Setting the lattice parameter b of Ge2Sn4Te3Se3 (P2/m) by varying the pressure

We determine the pressure at which Ge2Sn4Te3Se3 (P2/m) has a lattice parameter b of 4.19 Å. The tolerance is 0.01 Å. Calculations use PET-OMat-S as implemented in UPET 0.3.1. Calculations are available only at 0, 1, 2 and 4 GPa.

At 0 GPa, the first calculation yields 4.30 Å.

The current result is too high. It is known that pressure usually shortens the lattice parameters. This points to 1 GPa, which yields 4.27 Å.

A linear estimate from the last two runs points to about 3.7 GPa. We run the closest available setting, 4 GPa. This yields 4.19 Å.

It matches 4.19 Å within the tolerance. The search ends after three runs.